The question here is which of 17 crystals that contain germanium has a maximum zone-centre phonon frequency without LO shift of 512 cm⁻¹, to within 30 cm⁻¹. We calculate the maximum zone-centre phonon frequency without LO shift for one candidate at a time with PET-OMat-S in UPET 0.3.1.

We already have the mean nearest-neighbour distances of all the candidates from earlier work:

| candidate | mean nearest-neighbour distance (Å) |
|---|---|
| Zr3Co3SiGe2 (P-62m) | 2.5414 |
| Co4SiGe7 (C2) | 2.4419 |
| NiPtGe (Pm) | 2.4051 |
| Ge4SnTe2S3 (I4mm) | 2.6504 |
| GeSn3C2 (Cm) | 2.2963 |
| GeSn2Pb3 (P3m1) | 2.8422 |
| Hf2SiGeTe8 (Pmmm) | 2.8143 |
| PtGe2Te3 (Immm) | 2.8461 |
| HfTiGe2 (P4/mmm) | 2.6631 |
| Ti2Ag2SiGe (Pmn2_1) | 2.5520 |
| Si5Ge (P3m1) | 2.3732 |
| Pt5RuSi5Ge (Pm) | 2.4451 |
| Zr3SiGe2N8 (Pm) | 1.8903 |
| Hf3Co3SiGe2 (P-62m) | 2.5235 |
| HfSi2GeO8 (Pmmm) | 1.8611 |
| Zr4Si7Ge (C2) | 2.6636 |
| NaLiGe2 (C2/c) | 2.5747 |

For crystals that contain germanium, previous results suggest that the maximum zone-centre phonon frequency without LO shift is usually lower when the mean nearest-neighbour distance is larger. This steers the search. Starting with HfTiGe2, the result is 249 cm⁻¹. Too low, then, so we look for a smaller mean nearest-neighbour distance and pick GeSn3C2 (2.2963 Å). The result is 540 cm⁻¹. The result meets the target of 512 cm⁻¹, so this is the crystal we wanted.